How the biaxial strain in the (0001) plane must be set to reach the wanted volume per atom in HfSe2 (CdI2 type)

Problem: at which biaxial strain in the (0001) plane does the volume per atom of HfSe2 (CdI2 type) reach 25.43 Å³, to within 0.04 Å³? This is answered by calculations with rev-vdW-DF2 in Quantum ESPRESSO. We may carry out runs at -0.75, 0, +0.75 and +1.5 % and at no intermediate or additional settings.

The first run, at 0 %, gives 24.86 Å³. At present the value is too low. It is known that stretching a crystal usually gives it more volume, so the search moves to +1.5 %. This gives 25.43 Å³. That is close enough to the target, so we stop here.